Which of 11 crystals that contain aluminium has a band gap of 2.304 eV, within 0.200 eV? Band gap is calculated one candidate at a time with LAK in VASP 6.6.1. Geometries come from an earlier relaxation with r2SCAN. Each candidate with its known mean atomic mass:

```
candidate	mean atomic mass (u)
Al4AsN3 (Cm)	28
Al6AsP5 (Cm)	33
HfNbAlN3 (P3m1)	57
BaHfAl2O6 (I-42m)	47
Al3Ir (R-3m)	68
Al2Mo (Cmmm)	50
Al4Co2CuPt (P1)	61
Al3GaInP5 (R3m)	42
Al2B3P2N3 (Cm)	19
AlN (NiAs type)	20
TaNbAl6 (Cmmm)	54
```

Earlier results for crystals that contain aluminium show that those with a higher mean atomic mass mostly have a smaller band gap. This guides the choice.

The first candidate, Al3GaInP5, gives 1.868 eV. That is too low, so the next candidate has a lower mean atomic mass: Al6AsP5, with 33 u. It gives 2.303 eV. It is within tolerance, so this is the crystal sought.